I looked for the share of Ge replaced by Ga at which the lattice parameter a of Ta3Ge (Pm-3n) reaches 5.182 Å, within 0.001 Å, by calculating it with PBE in VASP. Only 0, 25, 50, 75 and 100 % can be used as settings.

I started at 50 %, which gives 5.186 Å. The value is too high. Since one run alone does not indicate the direction, I tried 25 % next and obtained 5.182 Å. With 5.182 Å at 25 %, the target is met after two runs.